### Dependence of the lattice parameter c of Ni4SiGe3 (Pm) on pressure

For Ni4SiGe3 (Pm), the pressure that gives a lattice parameter c of 5.7481 Å within 0.0050 Å is determined with PBE, using SIESTA. Runs are restricted to 0, 1.5, 3 and 6 GPa.

A value of 5.6933 Å results from the initial run at 6 GPa. Because pressure usually shortens the lattice parameters, and the value so far is too low, the search was moved to 1.5 GPa. A value of 5.7740 Å was found. A straight line through the last two runs reaches the target at about 2.9 GPa. The nearest available setting, 3 GPa, gives 5.7509 Å. This lies within the tolerance of the target, and the search is stopped here.

The runs described above are collected in the following table in chronological order.

| pressure (GPa) | c (Å) |
|---|---|
| 6 | 5.6933 |
| 1.5 | 5.7740 |
| 3 | 5.7509 |